Screening of crystals of space group P3m1 by Young's modulus

Sought: a crystal among 13 crystals of space group P3m1 whose Young's modulus is 54.49 GPa, within 6.00 GPa. The Young's modulus is obtained with PBE in VASP 6.6.1, for one candidate at a time. The mean nearest-neighbour distance of each candidate, known from earlier calculations, is listed in the following table.

```
candidate   mean nearest-neighbour distance (Å)
Al3As2P                                  2.4307
Ga3In3AsP5                               2.4612
Al3AsN2                                  1.9972
Cd4Te2SeS                                2.7093
Al3Sb2As                                 2.5892
Al2GaBN4                                 1.7812
Mg4TeSe2S                                2.5748
Cd2TeSe                                  2.7336
Mg2PI                                    2.6632
MgZnSeS                                  2.4540
Al3NiCu                                  2.4465
SiC2                                     1.7027
Al3SbAsP                                 2.4734
```

A trend known from earlier results for crystals of space group P3m1 was used: a larger mean nearest-neighbour distance mostly goes with a lower Young's modulus.

The search begins with SiC2, which gives 466.86 GPa. With the result too high, Cd2TeSe is taken next, as its mean nearest-neighbour distance of 2.7336 Å is larger. It gives 36.42 GPa. A straight line through the last two results puts the target at a mean nearest-neighbour distance of about 2.6903 Å. Of the remaining candidates, Cd4Te2SeS comes closest with 2.7093 Å, and it gives 37.21 GPa. Since the value is too low, a candidate with a smaller mean nearest-neighbour distance is chosen. Al3Sb2As (2.5892 Å) gives 78.47 GPa. The straight line through the two latest results indicates a mean nearest-neighbour distance of about 2.6590 Å. Among those left, Mg2PI, at 2.6632 Å, is nearest. It yields 48.89 GPa. The target of 54.49 GPa is matched within the tolerance by this crystal, and the search was closed after five runs.